## A search of crystals of three elements for a prescribed band gap

For 12 crystals of three elements, the band gap is not yet known. The crystal that reaches 6.689 eV, within 0.200 eV, is located by calculating the candidates successively with PBE0 in VASP 6.6.1. These calculations start from structures that had been relaxed with PBE.

Known in advance for all candidates is the mean atomic mass, as listed here:

```
candidate  structure  mean atomic mass (u)
HfSiO4          Cmmm                  45.1
ZrHfO4         I-4m2                  55.6
SiGeO4          F222                  27.5
K2CuAs          Cmcm                  54.2
KAsF6            R-3                  28.5
Cu2PbO2         C2/c                  73.3
ScAgS2           R3m                  54.2
Al2Ga3P5       I-4m2                  41.8
TiSi2O6         C222                  22.2
Al4SbAs3       P-43m                  56.8
ZrHfSe4        P-4m2                  97.6
Al3GaO6           R3                  24.7
```

The choice follows a trend seen in earlier results for crystals of three elements, in which a higher mean atomic mass mostly goes with a smaller band gap.

1. For ZrHfSe4, the first candidate, the calculation yields 1.713 eV.
2. Being too low, this result points to a crystal with a lower mean atomic mass. The choice falls on K2CuAs (54.2 u), which yields 2.384 eV.
3. The value lies below the target. The search therefore turns to Al3GaO6, whose mean atomic mass of 24.7 u is lower, and obtains 7.125 eV.
4. The last two results, joined by a straight line, suggest a mean atomic mass of about 27.4 u. Among the candidates not yet calculated, SiGeO4 (27.5 u) is closest. It gives 6.614 eV.

This crystal therefore meets the requirement, and the search ends.